A formation energy of -0.82 eV/atom, within 0.10 eV/atom, is sought among 8 crystals of two elements. Candidates are calculated one after another with MACE-MPA-0+D3(BJ) in MACE 0.3.16. The following table shows the volume per atom for each candidate, taken from earlier calculations.

| candidate | structure | volume per atom (Å³) |
|---|---|---|
| TiO2 | I4_1/amd | 11.6 |
| SiSn7 | P3m1 | 32.2 |
| InO | I4/mmm | 18.6 |
| SnS2 | I-42d | 26.2 |
| Bi3Sb5 | R3m | 31.8 |
| SrO | rock salt | 17.1 |
| In2O3 | Ia-3 | 13.4 |
| GaTe | P-6m2 | 29.0 |

Earlier results for crystals of two elements show that those with a larger volume per atom mostly have a higher formation energy. This trend guided the choice of candidates.

1. The search begins with GaTe, which gives -0.33 eV/atom.
2. This exceeds the target. SnS2 is chosen next, since its volume per atom of 26.2 Å³ is smaller. The result is -0.43 eV/atom.
3. A straight line through the last two results puts the target at a volume per atom of about 15.3 Å³. Of the remaining candidates, SrO comes nearest, with 17.1 Å³. It gives -3.00 eV/atom.
4. The value is too low. The search moves to a larger volume per atom. InO, with 18.6 Å³, gives -1.45 eV/atom.

Of the values computed in four runs, the one for SnS2 (-0.43 eV/atom) came closest. By those results and the search rule, the wanted crystal should have a volume per atom between 18.6 Å³ and 26.2 Å³. No untried candidate falls there, so the search ends without a result.